At which biaxial strain in the (001) plane does the volume per atom of Cu3Au (Cu3Au type) come to 12.996 Å³, within 0.010 Å³? Calculations with PBEsol in VASP 6.6.1 answer the question. The data set contains runs at 0, +1.2, +2.4 and +3.6 % only.

The first run, at 0 %, gives 12.815 Å³. The current value is too low, and stretching a crystal usually gives it more volume. The search therefore continues with +1.2 %, where it finds 12.893 Å³. Drawing a straight line through the last two results, we expect the target at about +2.8 %. The run at +2.4 %, the nearest option, yields 12.993 Å³. That matches the target of 12.996 Å³ within the tolerance, and the search ends after three runs.